### Screening point defects in crystals that contain silicon for a wanted value of maximum gap near the Fermi level

Here I look among 12 point defects in crystals that contain silicon for one with a maximum gap near the Fermi level of 0.30 eV within 0.07 eV, calculating each candidate in turn with PBEsol in VASP. The table below shows the distance to the site's neighbours for every candidate, taken from earlier calculations.

```
candidate  crystal structure                                                             defect  mean distance to neighbours (Å)
SiGe2SnO8               Imm2                                         Al-doped, cell of 36 atoms                           1.9231
TiSi4C5                  R3m                                         Sb-doped, cell of 40 atoms                           2.0753
ScNbSi2O8              I-4m2                                         Hf-doped, cell of 48 atoms                           2.1778
HfSiO4              I4_1/amd                                                           16.7% Al                           1.7300
Mg2HfSiO6                 R3                                         Sb-doped, cell of 40 atoms                           2.1325
Si2GeSnO8               Cmmm                                         Sb-doped, cell of 48 atoms                           2.0485
MgSiN2                 I-42d                                         Ga-doped, cell of 40 atoms                           2.0091
Mg2SiSnN4                I-4                      10% In, +3% biaxial strain in the (001) plane                           2.2390
SnSiO4                  Cmmm  Zr-doped, +2% biaxial strain in the (001) plane, cell of 24 atoms                           2.0689
Al2SiO5                  P-1                                         Pb-doped, cell of 32 atoms                           2.2360
Si2GeN4                   Pm                                          S-doped, cell of 28 atoms                           2.1925
Si13Ge                    Cm                                                            3.85% P                           2.3317
```

In earlier results for point defects in crystals that contain silicon, the maximum gap near the Fermi level is mostly smaller when the distance to the site's neighbours is larger. This tells me which candidate to try. My first choice is Sb-doped Mg2HfSiO6, which gives 2.33 eV. The value is too high, so the next candidate is Mg2SiSnN4 with 10% In, with a larger distance to the site's neighbours of 2.2390 Å. It yields 1.69 eV. To bring the value down I need a larger distance to the site's neighbours, so I calculate Si13Ge with 3.85% P (2.3317 Å) and find 0.31 eV. This is the crystal I was looking for, found after three runs.